## Candidates for a target maximum zone-centre phonon frequency without LO shift among crystals that contain niobium

This section searches 11 crystals that contain niobium for one with a maximum zone-centre phonon frequency without LO shift of 253.10 cm⁻¹ to within 20.00 cm⁻¹, calculating the maximum zone-centre phonon frequency without LO shift of each candidate in turn with MACE-MPA-0 in MACE 0.3.16. The candidates and their volume per atom, taken from earlier calculations:

| candidate | structure | volume per atom (Å³) |
|---|---|---|
| Ti3Nb3C4 | P-3m1 | 13.058 |
| Hf2NbCr2N5 | R3m | 10.380 |
| NbP | rock salt | 15.194 |
| NbCoAgRh | Pmmm | 14.791 |
| Nb3GeO8 | P4/mmm | 11.157 |
| LaNbSe4 | I4_1/a | 28.871 |
| NbCu | NiAs type | 16.850 |
| Ta3NbRu4 | I4/mmm | 16.184 |
| TiTa2NbN4 | P3m1 | 10.433 |
| MgNbAl2O6 | R32 | 9.584 |
| Sr2NbBiO6 | I4/m | 15.384 |

In earlier results for crystals that contain niobium, volume per atom and maximum zone-centre phonon frequency without LO shift mostly move in opposite directions, with a larger volume per atom corresponding to a lower maximum zone-centre phonon frequency without LO shift. Candidates are chosen accordingly.

The first candidate is Nb3GeO8. Its maximum zone-centre phonon frequency without LO shift comes out as 585.43 cm⁻¹. This is too high, so a crystal with a larger volume per atom is next: NbCu, with a volume per atom of 16.850 Å³. It gives 297.73 cm⁻¹. Since the result exceeds the target, the search turns to LaNbSe4, whose volume per atom is larger, at 28.871 Å³. Its result is 240.52 cm⁻¹. This crystal satisfies the tolerance for the target value 253.10 cm⁻¹, which ends the search after three runs.